This experiment searches 14 crystals of space group Pnma for a volume per atom of 13.556 Å³, with a tolerance of 0.700 Å³. The volume per atom of each candidate is obtained separately with rev-vdW-DF2 in VASP 6.6.1.

Already available for all candidates is the mean atomic mass, tabulated below.

```
candidate,mean atomic mass (u)
As2Se3,77.35
BiSCl,92.16
Y2Se3,82.95
BiSI,122.65
MoO3,35.99
As2S3,49.20
SnTe,123.16
LaScO3,46.37
SnBr2,92.84
GeS,52.34
FeP,43.41
MgGeO2,32.23
GeICl,78.33
GeO,44.31
```

Among crystals of space group Pnma, earlier calculations indicate that a higher mean atomic mass usually goes with a larger volume per atom, and the search is guided accordingly.

The first candidate is BiSCl, and its volume per atom comes out at 25.692 Å³. Above target. Next: FeP, lower mean atomic mass (43.41 u). Result: 11.265 Å³. A straight line through the last two results puts the target at a mean atomic mass of about 51.15 u. Of the remaining candidates, GeS (52.34 u) comes nearest, and it gives 20.812 Å³. On a linear estimate the target corresponds to a mean atomic mass of about 45.55 u. Among those left, LaScO3 lies closest with 46.37 u. Its result is 13.331 Å³. The result matches the target of 13.556 Å³, so this crystal is the one looked for, found after four runs.